The aim is to find the biaxial strain in the (001) plane that brings the volume per atom of TaVO5 (Pnma) to 16.70 Å³, within 0.03 Å³. This is done by a sequence of calculations with PET-OMat-S+D3(BJ) in UPET. The settings open to calculation are restricted to -3.6, -2.4, -1.2 and 0 %.

A value of 16.88 Å³ results from the first run, at 0 %. Because the current result is too high and stretching a crystal usually gives it more volume, the search proceeds to -1.2 %. The value found there is 16.71 Å³. This is within the tolerance, and the search ends.